## Finding the biaxial strain in the (001) plane that gives Al4CoNiRu2 (Cmmm) a chosen volume per atom

The goal here is to find the biaxial strain in the (001) plane at which Al4CoNiRu2 (Cmmm) has a volume per atom of 12.27 Å³, within 0.02 Å³. We answer this with PBEsol, using VASP. Calculations are available at -3, -2, -1 and 0 % and at no other settings.

At -2 %, the first run gives a value of 12.15 Å³.

To correct a value that is too low, we use the fact that stretching a crystal usually gives it more volume. This leads to -1 %, and the run gives 12.28 Å³.

This meets the tolerance, and the search finishes.